## Matching a required formation energy among crystals of space group Cmmm

The search is for a crystal among 11 crystals of space group Cmmm whose formation energy is -2.13 eV/atom, within 0.09 eV/atom. Candidates are calculated one at a time with PBEsol in GPAW.

From earlier calculations, the mean nearest-neighbour distances of the candidates are as follows.

```json
[
  {"candidate": "ZrHfCo4Ge4", "mean nearest-neighbour distance (Å)": 2.4104},
  {"candidate": "ZrFeH2", "mean nearest-neighbour distance (Å)": 1.9220},
  {"candidate": "TaCd2", "mean nearest-neighbour distance (Å)": 2.8624},
  {"candidate": "WMoSi4", "mean nearest-neighbour distance (Å)": 2.5939},
  {"candidate": "Ge7SnSe4S4", "mean nearest-neighbour distance (Å)": 2.7073},
  {"candidate": "NbMoSi4", "mean nearest-neighbour distance (Å)": 2.6420},
  {"candidate": "SnSiO4", "mean nearest-neighbour distance (Å)": 1.8436},
  {"candidate": "CdSn2Pb3Te6", "mean nearest-neighbour distance (Å)": 3.0882},
  {"candidate": "ZnCdF4", "mean nearest-neighbour distance (Å)": 2.0609},
  {"candidate": "Al4Co2PtRu", "mean nearest-neighbour distance (Å)": 2.5141},
  {"candidate": "CoCu3", "mean nearest-neighbour distance (Å)": 2.4520}
]
```

Since earlier results for crystals of space group Cmmm mostly pair a larger mean nearest-neighbour distance with a higher formation energy, the candidates are chosen accordingly.

TaCd2 is taken first, with a result of 0.20 eV/atom.

To bring the value down, a crystal with a smaller mean nearest-neighbour distance is needed. SnSiO4, with 1.8436 Å, gives -2.12 eV/atom.

With this result the search is complete after two runs, and this crystal is the one sought.